## Finding the share of S replaced by Te that gives WSeS (Pm) the lattice parameter b we want

At which share of S replaced by Te does WSeS (Pm) reach a lattice parameter b of 3.42 Å, within 0.01 Å? I worked this out with rev-vdW-DF2 calculations in VASP. Only 0, 25, 50, 75 and 100 % are available as settings for these runs.

At 0 %, the first result was 3.23 Å. After the first result came back too low at an end of the range, the search could only go one way. 25 % was next in line and returned 3.28 Å. A straight line through the last two runs reaches the target at about 95 %. The nearest setting available is 100 %, which gave 3.42 Å. That was close enough, so the search ended after three runs.